## Search over thickness of a film with (001) faces for a wanted minimum direct gap of MgO (rock salt)

Calculations with SCAN in VASP 6.6.1 determine the thickness of a film with (001) faces that brings the minimum direct gap of MgO (rock salt) to 4.13 eV within 0.02 eV. The available settings are limited to 4.3, 6.4, 8.5 and 10.6 Å.

At 4.3 Å: 3.97 eV. Since the first run, at an extreme setting, fell short, the remaining candidates all lie on one side. 8.5 Å gives 4.22 eV.

The runs at 4.3 Å and 8.5 Å bracket the target. Next, 6.4 Å between them, giving 4.13 eV. That matches 4.13 eV within tolerance, and the search stops here, after three runs.

The runs described above, in order:

| thickness (Å) | minimum direct gap (eV) |
|---|---|
| 4.3 | 3.97 |
| 8.5 | 4.22 |
| 6.4 | 4.13 |